Task: find which of 10 crystals that contain gadolinium has a maximum atomic spin moment of 6.78 μB, within 0.02 μB. The maximum atomic spin moment is calculated for one candidate at a time, with PBEsol in the unnamed code. The table lists the mean nearest-neighbour distance for each candidate, from earlier calculations.

| candidate | structure | mean nearest-neighbour distance (Å) |
|---|---|---|
| Gd3GaO6 | R3 | 2.0957 |
| Gd2O3 | R-3c | 2.2624 |
| LiGdSe2 | R-3m | 2.8194 |
| Gd2GaAu2Sb | P-6m2 | 2.7922 |
| SmGd | NiAs type | 3.5784 |
| GdCd | CsCl type | 3.2147 |
| LaGdY10 | Cm | 3.4907 |
| GdCu5 | P6/mmm | 2.5403 |
| CeGdCuO4 | Cmcm | 2.1477 |
| GdGa3O6 | R3 | 1.9705 |

Earlier results on crystals that contain gadolinium are used here. In that group, the maximum atomic spin moment is mostly larger where the mean nearest-neighbour distance is larger.

Gd2GaAu2Sb is calculated first and gives 6.97 μB.

Too high, so we look for a smaller mean nearest-neighbour distance. Gd2O3 has 2.2624 Å. It gives 6.77 μB.

This is the crystal in question, and the search is done.